Problem: at which share of Br replaced by Cl does the lattice parameter b of GaNiS2Br2 (single layer) reach 4.966 Å, to within 0.003 Å? This is answered by calculations with PET-OMat-S in UPET 0.3.1. Calculations can only be run at the following settings: 0, 25, 50, 75 and 100 %.

A first calculation at 75 % yields 4.938 Å.

The result is too low. To find the direction a second run is needed: at 50 % it gives 4.936 Å.

Since the last step went the wrong way, 100 %, on the opposite side, is tried next, giving 4.964 Å.

The result agrees with the target of 4.966 Å within the tolerance, so no further runs are needed.

For reference, all of the runs are set out below in the order in which they were made.

```
share replaced (%)  b (Å)
75                  4.938
50                  4.936
100                 4.964
```